This section asks which biaxial strain in the (001) plane gives Fe2Pd3Pt3 (P4mm) a volume per atom of 14.53 Å³, within 0.02 Å³, and answers it with PET-OMat-S calculations in UPET 0.3.1. Calculations can be done at -2.25, -1.5, -0.75 and 0 % and at no other setting.

A first calculation at 0 % yields 14.78 Å³.

It is known that stretching a crystal usually gives it more volume. With the current value too high, the search continues at −1.5 %, which yields 14.59 Å³.

A linear estimate from the last two runs puts the target at about −1.97 %. The nearest available setting, −2.25 %, gives 14.49 Å³.

Since −2.25 % and −1.5 % are neighbours and their results bracket 14.53 Å³ without either falling within the tolerance, the search stops here. Of the two, −2.25 % is closer, at 14.49 Å³, and a straight line between them meets the target at about −1.95 %.

The runs discussed so far appear in the table below, in chronological order.

```
strain (%)  volume per atom (Å³)
0                          14.78
−1.5                       14.59
−2.25                      14.49
```